We want to find the biaxial strain in the (11-20) plane at which SiC (P6_3mc) has a volume per atom of 10.06 Å³, give or take 0.03 Å³. The runs use LDA in SIESTA 5.4.2. For this question the available settings are -1, 0, +1 and +2 %. Intermediate values cannot be run.

We start at 0 % and obtain 10.25 Å³. The result so far is too high, and stretching a crystal usually gives it more volume. On that basis the search continues with -1 %, which returns 10.08 Å³. With this result inside the tolerance, the search is complete. It took two runs in total.